The target is a mean nearest-neighbour distance of 1.9759 Å, within 0.0070 Å, among 12 crystals of space group R3 that contain oxygen. Each candidate is calculated separately with PBEsol in VASP. Each candidate comes with a known mean atomic mass, listed below.

```
candidate       mean atomic mass (u)
TiNi2SnO6                         38
Li2V2Te3O3                        55
GeSb2O6                           46
InFe3O6                           38
AlInSn2O6                         48
ScAlFe2O6                         28
Zn2Cd2GeSn3O12                    49
V3MoO6                            34
InCo3O6                           39
NaLiMoSnO6                        34
YScIn2O6                          46
Ti2CdSnO6                         42
```

In earlier results for crystals of space group R3 that contain oxygen, mean atomic mass and mean nearest-neighbour distance mostly rise together, a higher mean atomic mass coming with a larger mean nearest-neighbour distance. The next candidate is chosen accordingly. The first candidate is Li2V2Te3O3, with a mean nearest-neighbour distance of 2.1881 Å. This is more than the target, which points toward a lower mean atomic mass. V3MoO6, with 34 u, gives 1.9488 Å. That is too low, so a crystal with a higher mean atomic mass comes next: TiNi2SnO6, with 38 u. It gives 1.9589 Å. The value is too low, so Ti2CdSnO6 is tried next for its higher mean atomic mass of 42 u. It gives 1.9665 Å. Too low. Moving to a higher mean atomic mass, the next candidate is GeSb2O6 (46 u), which yields 1.9802 Å. That meets the target of 1.9759 Å, and the search stops after five runs.